The target is a lattice parameter a of 5.4964 Å for Sc2GeTe2Se2 (I-4m2). A deviation of up to 0.0050 Å is acceptable. We change the pressure and calculate with PBEsol in GPAW 26.7.0. Only the following settings can be chosen for a run: 0, 1, 2, 3 and 4 GPa.

Our starting point is 2 GPa. There the calculation gives 5.5320 Å.

The current value is too high. Here the physics helps, since pressure usually shortens the lattice parameters. The next setting is therefore 4 GPa. It gives 5.4816 Å.

A linear estimate from the last two runs points to about 3.4 GPa. We cannot use that exact value. The closest setting is 3 GPa, and it gives 5.5061 Å.

We are left with two neighbouring settings, 3 GPa and 4 GPa. Their results enclose the target, 5.4964 Å. Still, neither is close enough. The best we have is 3 GPa, which gives 5.5061 Å. A linear estimate puts the target at about 3.4 GPa.